Sought: a crystal, out of 15 films that contain zinc, whose ionisation energy is within 0.07 eV of 5.12 eV. Method: r2SCAN. Program: VASP 6.6.1. One candidate per run. For each candidate, the band gap from earlier calculations is as follows.

| candidate | crystal structure | film | band gap (eV) |
|---|---|---|---|
| ZnIn4P4S(11-20) | R3m | 8.2 Å | 1.62 |
| Zn2CdSe3(11-20) | P3m1 | 6.1 Å | 2.18 |
| KZnP(11-20) | P6_3/mmc | 6.1 Å | 1.43 |
| Zn5Te4Se(11-20) | R3m | 6.4 Å | 2.00 |
| ZnHgTeS(11-20) | P3m1 | 4.3 Å | 2.37 |
| MgZnTe2(11-20) | P3m1 | 4.4 Å | 3.36 |
| Zn2SeS(11-20) | P3m1 | 7.8 Å | 2.92 |
| ZnTe(110) | zinc blende | 8.6 Å | 2.33 |
| Zn3SO2(110) | Cmc2_1 | 5.1 Å | 2.46 |
| CdZnS2(110) | I-42d | 6.0 Å | 2.48 |
| Na2HfZnO4(010) | C2/m | 6.3 Å | 2.83 |
| ZnSiO3(11-20) | R3m | 9.4 Å | 3.37 |
| LuZnCuAs2(11-20) | P3m1 | 4.0 Å | 1.41 |
| Zn3Te2Se(11-20) | P3m1 | 4.3 Å | 2.89 |
| Zn2CdO3(110) | I4/mmm | 4.5 Å | 0.88 |

The selection uses a trend seen in earlier results for films that contain zinc: a larger band gap mostly comes with a higher ionisation energy. First, ZnHgTeS(11-20) is calculated, giving 5.97 eV. The value is above the target. The next candidate, ZnIn4P4S(11-20), has a smaller band gap (1.62 eV) and gives 5.50 eV. A straight line through the last two results puts the target at a band gap of about 1.01 eV. Of the remaining candidates, Zn2CdO3(110) comes nearest (0.88 eV). It gives 5.12 eV. This is within the tolerance of the target, so this crystal is the one sought.